The question was which of 11 crystals of space group Pm-3n had a density of 8.7 g/cm³, within 0.3 g/cm³. The density was calculated with PBEsol in the unnamed code, one candidate at a time.

Before the search, the mean atomic mass of every candidate was available. These values are listed in the table that follows.

| candidate | mean atomic mass (u) |
|---|---|
| Nb3Ga | 87 |
| Ga | 70 |
| Hf | 178 |
| Nb3Sn | 99 |
| BN | 12 |
| Na | 23 |
| Y | 89 |
| AlN | 20 |
| GaN | 42 |
| Bi | 209 |
| Nb | 93 |

In choosing among the candidates, use was made of earlier results for crystals of space group Pm-3n: those with a higher mean atomic mass had mostly shown a higher density. The search began with Y, which gave 4.6 g/cm³. Too low a value led to Bi, whose mean atomic mass of 209 u was higher. The calculation gave 11.3 g/cm³. A linear estimate from the last two results placed the target near a mean atomic mass of 162 u. The closest remaining candidate was Hf, with 178 u, which gave 13.8 g/cm³. With Hf, the search moved away from the target, contrary to the rule of thumb. The mean atomic mass clearly did not account for everything, and the search continued. Since the result was too high, the search moved to Nb3Sn, a crystal with a lower mean atomic mass of 99 u. Its value was 9.1 g/cm³. A straight line through the last two results put the target at a mean atomic mass of about 92 u. Of the candidates left, Nb came nearest, at 93 u, and it gave 8.6 g/cm³. After five runs, Nb was found to meet the target, with 8.6 g/cm³.